I want to find the biaxial strain in the (0001) plane at which GaIn5P6 (P3m1) has a band gap of 1.30 eV, within 0.02 eV. For this, I run HSE06@PBE calculations in GPAW. For the structures, I used those obtained earlier by relaxation with r2SCAN. My calculations are restricted to the settings -2, -1, 0, +1 and +2 %, so I cannot evaluate any value in between.

The first run, at 0 %, gives 1.16 eV.

The value is too low, but I do not yet know the direction. At +2 %, I obtain 0.98 eV.

I estimate the target at about -1.6 % with a straight line through the previous two runs. Running at -2 %, the nearest setting, I obtain 1.29 eV.

This is close enough to 1.30 eV, so no further run is needed.

All runs described so far are summarized below in the order in which I carried them out.

| strain (%) | band gap (eV) |
|---|---|
| 0 | 1.16 |
| 2 | 0.98 |
| -2 | 1.29 |